Among 11 crystals of three elements, which one has an elastic constant C11 of 476.01 GPa, within 20.00 GPa? MACE-MPA-0 calculations in MACE 0.3.16 are run for one candidate at a time.

Mean nearest-neighbour distance for each candidate, from earlier calculations:

```json
[
  {"candidate": "La3YN", "structure": "Pm-3m", "mean nearest-neighbour distance (Å)": 2.831},
  {"candidate": "TiTaCu2", "structure": "Heusler", "mean nearest-neighbour distance (Å)": 2.667},
  {"candidate": "SnPb3C4", "structure": "P3m1", "mean nearest-neighbour distance (Å)": 2.262},
  {"candidate": "LiTbSi", "structure": "half-Heusler", "mean nearest-neighbour distance (Å)": 2.711},
  {"candidate": "Mn6CoMo", "structure": "P-6m2", "mean nearest-neighbour distance (Å)": 2.426},
  {"candidate": "ScInN2", "structure": "P-3m1", "mean nearest-neighbour distance (Å)": 2.299},
  {"candidate": "Mg5Se2S3", "structure": "R3m", "mean nearest-neighbour distance (Å)": 2.501},
  {"candidate": "TiIrAs", "structure": "half-Heusler", "mean nearest-neighbour distance (Å)": 2.583},
  {"candidate": "Sr4SeS3", "structure": "Pm-3m", "mean nearest-neighbour distance (Å)": 3.063},
  {"candidate": "Ti3Mo2N5", "structure": "I4/mmm", "mean nearest-neighbour distance (Å)": 2.115},
  {"candidate": "Co2RhIr", "structure": "R-3m", "mean nearest-neighbour distance (Å)": 2.616}
]
```

For crystals of three elements, earlier results indicate that the elastic constant C11 is mostly lower where the mean nearest-neighbour distance is larger. The search uses this to decide which candidate to try. The search starts with SnPb3C4. The result is 145.18 GPa. The result is below the target. Ti3Mo2N5 has a smaller mean nearest-neighbour distance (2.115 Å) and is tried next. It gives 471.80 GPa. This is the one that was looked for, with the target of 476.01 GPa met.